Calculations with PBE in CP2K 2026.2 determine at which pressure the lattice parameter c of TaNb3C4 (C2/m) reaches 5.492 Å, to within 0.001 Å. No setting other than 0, 1.5, 3 and 4.5 GPa can be run.

Starting at 3 GPa, the value is 5.484 Å.

It is known that pressure usually shortens the lattice parameters. The value so far is too low, so the search continues with 1.5 GPa, which yields 5.492 Å.

The value falls within the tolerance, and no further runs are needed.